The thickness of a film with (11-20) faces that gives AlGa2InSb4 (P3m1) a chosen ionisation energy

The target is an ionisation energy of 5.2 eV for AlGa2InSb4 (P3m1), within 0.1 eV. The setting to vary is thickness of a film with (11-20) faces. Each run uses PBEsol in VASP 6.6.1. The settings at which a calculation may be performed are restricted to 4.4, 6.6, 8.8 and 11 Å.

Start at 8.8 Å. The result is 4.9 eV. The value is too low. With one run, the direction is open. A second run at 6.6 Å yields 5.0 eV.

The direction was right. The step was too short. So 4.4 Å is next, and it gives 5.2 eV. This result is within the tolerance. In total the search used three runs.